To find where the density of LiF (rock salt) equals 2.79 g/cm³ within 0.01 g/cm³, we vary the share of Li replaced by Na and calculate each setting with PET-MAD-S 1.6+D3(BJ) in UPET 0.3.1. We compute this quantity only at 0, 33.3, 66.7 and 100 %.

Starting at 0 %, we obtain a value of 2.75 g/cm³. The search starts at one end of the range, where the value turns out too low. The remaining settings all lie on one side, and the run with 66.7 % returns 2.86 g/cm³. Drawing a straight line through the two latest results places the target at about 24 %. At the nearest setting, 33.3 %, we find 2.78 g/cm³. The result meets the tolerance, and no further runs are needed.